### Tuning the minimum direct gap of LiAlS2 (P3m1) by biaxial strain in the (0001) plane

At which biaxial strain in the (0001) plane does LiAlS2 (P3m1) reach a minimum direct gap of 2.34 eV, within 0.02 eV? We answer this with r2SCAN calculations in Quantum ESPRESSO. The structures had been relaxed beforehand with PBEsol. Any run has to use one of -3, -1.5, 0, +1.5 and +3 %.

The first run, at 0 %, gives 2.16 eV.

That is too low, and one run does not show which way to go, so a second run follows at +3 %. It gives 1.93 eV.

Next, a linear estimate: about -2.3 %. The nearest available setting is -3 %, and it gives 2.35 eV.

That is close enough to the target of 2.34 eV, and the search stops here.